The question now is which of 10 crystals that contain cobalt has a density of 8.641 g/cm³, to within 0.100 g/cm³. I calculate the density with PBE in the unnamed plane-wave code, one candidate at a time. The table below lists the mean atomic mass of each candidate, which is already known.

```
candidate	structure	mean atomic mass (u)
Al2GaCo2Pt	Cmmm	72.8
ZrTiV2Co4Si4	Pm	49.1
CoNiSb2	P4mm	90.3
Mn3Zn2Co6Sb	P-3m1	64.2
Fe3Co4Ni2Sn3	P-3m1	73.1
Ti3Co2NiSiGe2	Pm	54.8
TiCo	R-3m	53.4
FeCo	Fd-3m	57.4
Co8CN	Fm-3m	49.7
Fe2Co3Ni3	Pmmm	58.1
```

Among crystals that contain cobalt, a higher mean atomic mass has mostly gone with a higher density in earlier results, so I let that steer the search. To begin, I calculate Co8CN and obtain a density of 7.981 g/cm³. The value falls short, so I look for a higher mean atomic mass and pick FeCo, at 57.4 u. Its result is 8.363 g/cm³. A linear estimate from the last two runs gives a mean atomic mass of about 63.0 u. The closest candidate still available is Mn3Zn2Co6Sb, at 64.2 u, and it comes out at 8.753 g/cm³. A straight line through the last two results puts the target at a mean atomic mass of about 62.2 u. Of the crystals left, Fe2Co3Ni3 comes nearest, at 58.1 u, and it gives 8.688 g/cm³. That is within the tolerance, so this is the crystal I was looking for.